Goal: a band gap of 1.5 eV for GeSn (zinc blende), within 0.1 eV, by adjusting the thickness of a hydrogen-capped film with (110) faces. Calculations: PBEsol, VASP. I have 4.3, 6.5, 8.6 and 10.8 Å to choose from when setting up runs, and nothing in between.

I started at 8.6 Å, which gives 0.7 eV. Too low so far. With only one point the direction is unclear, so the second run is at 4.3 Å, giving 1.5 eV. That is close enough to 1.5 eV, so I ended the search here.